# Screening rhenium vacancies for a target defect formation energy

This section reports on a search among 13 rhenium vacancies for one with a defect formation energy of 5.73 eV, with a tolerance of 0.20 eV. Each candidate is calculated in turn with PBEsol in VASP 6.6.1. Earlier calculations provide the outward shift of the neighbours for every candidate, as set out in the following table.

| candidate | crystal structure | defect | mean outward shift of neighbours (Å) |
|---|---|---|---|
| ReSeS | F-43m | Re vacancy, cell of 23 atoms | -0.03 |
| Ru3Re | P6_3/mmc | Re vacancy, cell of 23 atoms | -0.01 |
| Re | hcp | Re vacancy, cell of 35 atoms | -0.02 |
| Re3WB8 | Imm2 | Re vacancy (site 1 of 2), cell of 23 atoms | -0.01 |
| ReMoTe2S2 | Imm2 | Re vacancy, cell of 23 atoms | -0.12 |
| ReB2 | P6_3/mmc | Re vacancy, cell of 23 atoms | -0.02 |
| Re3As2S3 | P-62m | Re vacancy, cell of 23 atoms | 0.02 |
| NbReSi | P-62m | Re vacancy, cell of 26 atoms | -0.18 |
| Re2C | P6_3/mmc | Re vacancy, cell of 23 atoms | 0.01 |
| AlRe2 | I4/mmm | Re vacancy, cell of 26 atoms | -0.03 |
| ReWO6 | P4/mmm | Re vacancy, cell of 31 atoms | 0.06 |
| VReB4 | P-6m2 | Re vacancy, cell of 23 atoms | 0.02 |
| RuRe | R-3m | Re vacancy, cell of 31 atoms | -0.05 |

Among rhenium vacancies, earlier results indicate that a larger outward shift of the neighbours mostly goes with a higher defect formation energy. The selection of candidates is guided accordingly.

The search started from the Re vacancy in ReWO6, for which the calculated defect formation energy is 13.21 eV.

As the value is too high, the search moved to a smaller outward shift of the neighbours, taking the Re vacancy in RuRe (-0.05 Å). The outcome was 3.07 eV.

The last result is too low, so a crystal with a larger outward shift of the neighbours was taken next: the Re vacancy in Re3WB8, with an outward shift of the neighbours of -0.01 Å. It gave 5.86 eV.

This identifies the crystal sought, and no further candidates need to be examined.